Finding the biaxial strain in its plane that gives W3MoTeS7 (single layer) the wanted film height

The goal is a film height of 3.588 Å for W3MoTeS7 (single layer), within 0.007 Å. We vary the biaxial strain in its plane and calculate each setting with PET-OMat-S in UPET. The workflow accepts only -2.4, -1.2, 0, +1.2 and +2.4 % as settings, so the answer has to come from this list.

The first run, at 0 %, gives 3.641 Å.
This is too high, and one run does not show which way to go, so we try +2.4 % next. It gives 3.565 Å.
Fitting a straight line to the last two runs puts the target near +1.7 %. We take +1.2 %, the closest setting, which yields 3.602 Å.
The search ends without a match. The neighbouring settings +1.2 % and +2.4 % bracket 3.588 Å, yet both results miss the tolerance. +1.2 % comes closest at 3.602 Å, and linear interpolation between the two puts the target at about +1.7 %.